**Tuning the volume per atom of CdCN2 (R-3m) through the biaxial strain in the (0001) plane**

Using CP2K with rev-vdW-DF2, runs at several settings were made to find the biaxial strain in the (0001) plane at which the volume per atom of CdCN2 (R-3m) is 13.70 Å³, within 0.02 Å³. Only the settings -1, -0.5, 0, +0.5 and +1 % were available for the runs.

A first run was made at 0 % and gave 13.51 Å³. It is known that stretching a crystal usually gives it more volume. As the current value was too low, this pointed towards +0.5 %, and that run returned 13.60 Å³. A straight line through the last two runs reaches the target at about +1.06 %, so the next run was made at the nearest available setting, +1 %, which gives 13.69 Å³. As this falls within the allowed deviation from 13.70 Å³, the search stopped here, having taken three runs in total.